Searching sheets that contain germanium for a chosen minimum direct gap

Which of 14 sheets that contain germanium has a minimum direct gap of 1.89 eV, within 0.10 eV? The minimum direct gap is calculated with r2SCAN+D3(BJ) in VASP, one candidate at a time. Previous work has computed the mean nearest-neighbour distance for each candidate. The table collects these values.

```
candidate           form  mean nearest-neighbour distance (Å)
GeAsSe          3 layers                                 2.39
ZnGeCl6     single layer                                 2.33
GeSnSe3S    single layer                                 2.54
GeSn3S8         2 layers                                 2.50
GeSn2S6     single layer                                 2.46
GeSeS           2 layers                                 2.46
GeSnBi4Te8  single layer                                 3.02
Ge2CO2          2 layers                                 1.83
La2GeBr2        3 layers                                 3.07
Ge3Sb2O9        2 layers                                 1.78
GeSn3Se8        2 layers                                 2.65
GeSnSe2S2       2 layers                                 2.51
CdGeBr6         2 layers                                 2.53
GeSnSe4         2 layers                                 2.60
```

Earlier results for sheets that contain germanium show a pattern. Those with a larger mean nearest-neighbour distance mostly have a smaller minimum direct gap. That helps steer the search.

The first calculation is for GeSn3S8. It yields 1.53 eV.

The result is too low. The next pick is GeAsSe, with a smaller mean nearest-neighbour distance of 2.39 Å. It returns 2.09 eV.

This is above the target. A candidate with a larger mean nearest-neighbour distance should help, and GeSn2S6 has one, at 2.46 Å. Its result is 1.90 eV.

That result is close enough to the target of 1.89 eV. The search ends with this crystal.